Calculations with PET-MAD-S 1.6 in UPET are used to find the pressure for which Sr2ZrTiO6 (P4/mmm) attains a mean nearest-neighbour distance of 2.1343 Å, to within 0.0020 Å. The settings considered here are restricted to 0, 2, 4 and 6 GPa.

Starting at 0 GPa, the calculation gives 2.1467 Å. It is known that pressure usually brings the atoms closer together. With the current value too high, the calculation was therefore repeated at 4 GPa, which yielded 2.1305 Å. With the target lying between the values at 0 GPa and 4 GPa, the next calculation is performed at 2 GPa and results in 2.1384 Å. The search therefore ends without a suitable setting. Although 2.1343 Å is bracketed by the results for 2 GPa and 4 GPa, neither is close enough. 4 GPa comes nearest, giving 2.1305 Å. By linear interpolation, the target would be reached at about 3.0 GPa.